**InTlTe2 (I4/mcm): setting the volume per atom by biaxial strain in the (100) plane**

For InTlTe2 (I4/mcm), the biaxial strain in the (100) plane is varied until the volume per atom reaches 33.053 Å³, within 0.050 Å³. Each value comes from r2SCAN in GPAW 26.7.0. Runs are restricted to -3, -2, -1 and 0 %, and no other settings can be requested.

We start at 0 % and obtain 33.772 Å³.

Stretching a crystal usually gives it more volume. With the value so far too high, the search continues at −2 %, which yields 33.021 Å³. This meets the target of 33.053 Å³ within tolerance, and the search ends after two runs in total.